We sought the share of Ga replaced by Al at which the lattice parameter c of Ga3InAs4 (Amm2) reaches 11.721 Å, within 0.003 Å, using PET-OMat-S calculations in UPET 0.3.1. The calculations are limited to 0, 16.7, 50, 83.3 and 100 %.

The starting point was 0 %, which gave 11.752 Å.

Starting at the limit of the range, the first run gave too high a value. The remaining settings all lie on one side of it. Of these, 50 % comes next. Its run gives 11.721 Å. This meets the tolerance. In total, the search required two runs.